Screening of crystals of space group Pmn2_1 for a target mean nearest-neighbour distance

Target: a mean nearest-neighbour distance of 2.08 Å, within 0.02 Å. Candidates: 11 crystals of space group Pmn2_1. Method: PET-OMat-S in UPET, one candidate per run.

Candidates and their known mean atomic masses:

```
candidate	mean atomic mass (u)
FeSnAs	83.16
AlBP2	24.93
Ru2B3C	41.10
ZrNiSi2	51.52
CoCu2AuP2	74.16
Ga2PN	46.11
HfNiSi2	73.34
Li2AlAgN2	29.46
Li3TaO4	33.22
ZrNiSiGe	62.66
TiNiSi2	40.68
```

Among crystals of space group Pmn2_1, a higher mean atomic mass has mostly been found together with a larger mean nearest-neighbour distance in earlier results. This trend is used to select candidates. For ZrNiSiGe, the first candidate, the calculated mean nearest-neighbour distance is 2.47 Å. The result exceeds the target. The next candidate has a lower mean atomic mass: Li2AlAgN2 (29.46 u), which gives 2.00 Å. From a straight line through the two most recent results, the target lies at a mean atomic mass of about 35.11 u. The next run is therefore Li3TaO4 (mean atomic mass 33.22 u), giving 1.91 Å. For Li3TaO4, the value shifted in the wrong direction. The mean atomic mass therefore does not determine the result alone, and further candidates are needed. Since the value is below the target, Ga2PN is chosen next for its higher mean atomic mass of 46.11 u. It yields 2.08 Å. This meets the target of 2.08 Å, so the search ends with this crystal after four runs.